### Target volume per atom for W2Mo3 (R-3m): a search over the pressure

At which pressure does the volume per atom of W2Mo3 (R-3m) come to 15.91 Å³, within 0.03 Å³? I answered this with calculations using PET-OMAD-S in UPET 0.3.1. Only 0, 2.5, 5 and 10 GPa can be used as settings.

A first run at 2.5 GPa results in 15.76 Å³. The value so far is too low. Since pressure lowers the volume per atom, I moved to 0 GPa, which gave 15.91 Å³. This falls within the tolerance, which ends the search after two runs.